The goal is a density of 4.494 g/cm³ for CdZnS2 (P6_3mc), within 0.009 g/cm³. We change the biaxial strain in the (10-10) plane and calculate the density with PBEsol, using VASP. Only the settings -2, -1, 0, +1 and +2 % can be used for the runs.

At +1 %, the first run gives 4.536 g/cm³. So far the result is too high. We use a known fact here: stretching a crystal usually lowers its density. This points to +2 %, which gives 4.492 g/cm³. The result is within the tolerance. The search is done. By interpolation between the runs, the value 4.494 g/cm³ lies at about +1.95 %.